**A target lattice parameter a among crystals with the rock-salt structure**

This search runs through 10 crystals with the rock-salt structure one by one. It stops at a lattice parameter a of 6.5795 Å, within 0.0800 Å. All calculations use PW91 in Quantum ESPRESSO.

The table below gives the known mean atomic mass of each candidate.

| candidate | mean atomic mass (u) |
|---|---|
| RbI | 106 |
| ScN | 29 |
| LiI | 67 |
| AgI | 117 |
| PbS | 120 |
| MgS | 28 |
| TiC | 30 |
| AgBr | 94 |
| InTe | 121 |
| NaI | 75 |

For crystals with the rock-salt structure, mean atomic mass and lattice parameter a tend to rise together. Earlier results show a higher mean atomic mass mostly paired with a larger lattice parameter a. This steers the choice.

1. MgS is calculated first. It gives 5.2325 Å.
2. This undershoots. The search turns to NaI, whose mean atomic mass is higher at 75 u. The result is 6.5306 Å.

This is the crystal that was looked for. The search took two runs.